At what biaxial strain in the (001) plane does the volume per atom of HfTiO4 (P2/c) reach 11.45 Å³, within 0.02 Å³? Calculations with PET-OMat-S in UPET 0.3.1 answer this. Only a limited set of settings is available. It consists of -0.8, 0, +0.8 and +1.6 %.

The search begins at 0 %, with a result of 11.34 Å³.
Our value is too low. Because stretching a crystal usually gives it more volume, the search moves toward +0.8 %. That run gives 11.45 Å³.
This is within the tolerance. The search ends.